Strain normal to the plane of SrCl2 (fluorite) as a function of biaxial strain in the (001) plane

The biaxial strain in the (001) plane at which the strain normal to the plane of SrCl2 (fluorite) equals -0.553 %, to within 0.100 %, is found by calculations in Quantum ESPRESSO 7.5 with PBEsol. Runs can be carried out at -2, -1, +1 and +2 % and at no other setting.

Starting at -2 % gives 1.201 %.
The last result is too high, and a crystal that is stretched in a plane usually gets thinner across it. Accordingly, +1 % is tried next. It yields -0.542 %.
This meets the target -0.553 % within the tolerance. The search ends, having taken two runs.